In this exercise, we look for the share of S replaced by Se at which Cd2TeS (P3m1) has a lattice parameter a of 4.4692 Å, to within 0.0050 Å. The calculations use PET-OMat-S in UPET. Keep in mind that runs exist for 0, 33.3, 66.7 and 100 % only.

Our first run is at 0 %. The result is 4.4364 Å. With 33.3 %, the next run gives 4.4687 Å. This is the only direction left, because the first run used the last setting at one end of the range and its value was too low. That is close enough to the target of 4.4692 Å, and we stop after two runs.